This search targets a band gap of 1.63 eV, within 0.01 eV, for Mo2SeS3 (single layer). The variable is the strain along a shortest lattice vector under uniaxial stress, and SCAN calculations in GPAW 26.7.0 supply each value. Before these calculations, the crystal structures had been relaxed with r2SCAN. We restrict the runs to -1.5, -0.75, 0, +0.75 and +1.5 %, and no intermediate settings are computed.

Starting at −0.75 %, we find 1.69 eV. The value lies above the target. One run alone does not reveal the direction, so we try −1.5 % next and obtain 1.73 eV. The direction of the last step is wrong. A run at 0 %, on the opposite side, gives 1.63 eV. This is within the tolerance of the target value, so the search ends.